## Which biaxial strain in the (11-20) plane yields the wanted density for Zr3Hf3Al6C10 (P3m1)

Task: find the biaxial strain in the (11-20) plane at which the density of Zr3Hf3Al6C10 (P3m1) reaches 6.33 g/cm³, within 0.02 g/cm³. Calculations with PBE in VASP 6.6.1 answer this. At 0, +1.5, +3 and +4.5 % a run is possible, and at no other setting.

The first run, at 0 %, gives 6.79 g/cm³.
The value so far is too high. Since stretching a crystal usually lowers its density, the next setting is +3 %. It gives 6.49 g/cm³.
Drawing a straight line through the last two results puts the target at about +4.6 %. The run at +4.5 %, the nearest setting, gives 6.34 g/cm³.
This lies within the tolerance. Done in three runs.